Among 11 crystals that contain sulfur, we look for one whose Debye temperature equals 148.2 K to within 10.0 K. The Debye temperature is calculated with PBEsol in VASP 6.6.1, one candidate after another.

The table below lists the mean atomic mass of every candidate, which is known in advance.

| candidate | structure | mean atomic mass (u) |
|---|---|---|
| GaCu2BS4 | I-42m | 41.98 |
| NaYSO | Pmm2 | 39.99 |
| Al2Cu2SO3 | Pm | 32.64 |
| BaMgS2 | P4/mmm | 56.44 |
| NaYS2 | R-3m | 44.00 |
| WS2 | Fd-3m | 82.65 |
| Tl2TeS4 | I4/m | 94.94 |
| Zn2CdTeS2 | P3m1 | 72.48 |
| ZnS | wurtzite | 48.72 |
| Sr2TeS | P4/mmm | 83.72 |
| Al2CS | P3m1 | 24.51 |

Earlier results for crystals that contain sulfur show that those with a higher mean atomic mass mostly have a lower Debye temperature, and this guides our choice among the candidates.

Beginning with NaYSO, we find a Debye temperature of 186.2 K. Since the result is too high, ZnS comes next. Its mean atomic mass of 48.72 u is higher. The calculation gives 351.9 K. Against the rule of thumb, the result for ZnS moved away from the target, so the mean atomic mass alone does not settle the matter. We proceed with the next step. As the last result is too high, we pick WS2, whose mean atomic mass of 82.65 u is higher, and find 347.1 K. This is too high, so a crystal with a higher mean atomic mass is chosen next: Tl2TeS4, with a mean atomic mass of 94.94 u. It gives 144.9 K. This crystal thus meets the target of 148.2 K within the tolerance, and the search is complete after four runs.